Finding the biaxial strain in the (001) plane that gives Fe5B2P (I4/mcm) the volume per atom I want

Which biaxial strain in the (001) plane brings the volume per atom of Fe5B2P (I4/mcm) to 9.39 Å³, within 0.02 Å³, can be answered with PBEsol calculations in GPAW, and that is what was done here. Runs are only possible at 0, +1.5, +3 and +4.5 %, so the answer has to come from one of those settings.

The first run, at +3 %, gives 9.51 Å³.

At this point the result is too high. We know that stretching a crystal usually gives it more volume, so the search moves to +1.5 %, and that run gives 9.39 Å³.

That meets the target within the tolerance, so we can stop here.